**Finding the right work function among films with (110) faces that contain gold**

This section looks for a crystal among 13 films with (110) faces that contain gold whose work function is 3.289 eV, give or take 0.070 eV. Candidates are calculated one by one with PBE in VASP 6.6.1.

Each candidate's mean nearest-neighbour distance has been calculated before, and the values are gathered here.

| candidate | crystal structure | film | mean nearest-neighbour distance (Å) |
|---|---|---|---|
| TiCoAuMo(110) | P4mm | 6.7 Å | 2.545 |
| MgAu(110) | CsCl type | 18.7 Å | 2.839 |
| AlInAu2Sn2(110) | – | 9 Å, Al at the surface | 2.770 |
| CsNaAu2(110) | P4/mmm | 8.3 Å | 3.165 |
| Zn2CoAu(110) | P4/mmm | 4.4 Å | 2.500 |
| ZnAu(110) | CsCl type | 11.2 Å | 2.750 |
| LuInAu2(110) | Heusler | 4.9 Å | 2.925 |
| InAgAu2Sn2(110) | – | 9 Å, Ag at the surface | 2.809 |
| CdAuSb(110) | half-Heusler | 4.7 Å | 2.771 |
| YAu(110) | CsCl type | 12.7 Å | 3.033 |
| AgAu(110) | P4/mmm | 4.1 Å | 2.870 |
| LaAu2Sn(110) | Heusler | 5.1 Å | 3.021 |
| La2ZnAu(110) | P4/mmm | 8.0 Å | 3.180 |

For films with (110) faces that contain gold, a larger mean nearest-neighbour distance has mostly gone along with a smaller work function in earlier results. That trend guides which candidate to try.

We begin with Zn2CoAu(110), whose work function comes out as 4.498 eV. The last result is too high, which points to a crystal with a larger mean nearest-neighbour distance. For AgAu(110), with 2.870 Å, we get 4.837 eV. This moves away from the target despite the rule of thumb, a reminder that the mean nearest-neighbour distance is only a rough guide. We continue with AgAu(110) set aside. With the result above the target, we try CsNaAu2(110), whose mean nearest-neighbour distance of 3.165 Å is larger. Its result is 2.920 eV. That is too low, so we turn to a crystal with a smaller mean nearest-neighbour distance: YAu(110), whose mean nearest-neighbour distance is 3.033 Å. It gives 3.305 eV. It therefore matches the target of 3.289 eV, and the search is complete.